We look among 15 crystals that contain scandium for a band gap of 3.5 eV, within 0.1 eV. The band gap is computed for a single candidate at a time, using PBE in CP2K. The formation energy of every candidate is already known from earlier calculations. Here they are.

```json
[
  {"candidate": "ScInO3", "structure": "R-3c", "formation energy (eV/atom)": -2.40},
  {"candidate": "Sc2Ta2GaAs", "structure": "F222", "formation energy (eV/atom)": -0.52},
  {"candidate": "KScHf2O6", "structure": "Amm2", "formation energy (eV/atom)": -3.17},
  {"candidate": "ScInGeTe4", "structure": "Cccm", "formation energy (eV/atom)": -0.45},
  {"candidate": "Cs2ScTa2O8", "structure": "P4/mmm", "formation energy (eV/atom)": -2.37},
  {"candidate": "LaYSc2O6", "structure": "P3m1", "formation energy (eV/atom)": -3.36},
  {"candidate": "LuScMn2O6", "structure": "P-3m1", "formation energy (eV/atom)": -2.67},
  {"candidate": "ScBiO3", "structure": "I4/mcm", "formation energy (eV/atom)": -2.14},
  {"candidate": "RbK2ScCl6", "structure": "Fm-3m", "formation energy (eV/atom)": -2.09},
  {"candidate": "YSc2GaN4", "structure": "P2/m", "formation energy (eV/atom)": -1.35},
  {"candidate": "Y2ScAl3N6", "structure": "C2/m", "formation energy (eV/atom)": -1.37},
  {"candidate": "ScCuSi2O6", "structure": "C2/c", "formation energy (eV/atom)": -2.47},
  {"candidate": "Sc2InBiN4", "structure": "P4/mmm", "formation energy (eV/atom)": -0.51},
  {"candidate": "Sc2SnPbO6", "structure": "P4/mmm", "formation energy (eV/atom)": -1.93},
  {"candidate": "Sc4AlInN6", "structure": "Cmmm", "formation energy (eV/atom)": -1.39}
]
```

For crystals that contain scandium, earlier results point one way. When the formation energy is higher, the band gap is mostly smaller. That helps decide which candidate to try.

First up is Sc2InBiN4, with a band gap of 0.0 eV. Too low. ScCuSi2O6 has a lower formation energy, namely -2.47 eV/atom, so it comes next. It gives 2.7 eV. A straight line through the last two results puts the target at a formation energy of about -3.05 eV/atom. Of the crystals left, KScHf2O6 comes closest, at -3.17 eV/atom. It gives 3.3 eV. That falls short. Next is LaYSc2O6, whose formation energy is lower at -3.36 eV/atom. The calculation yields 3.5 eV. The result is within the tolerance of the target value. This crystal is the answer.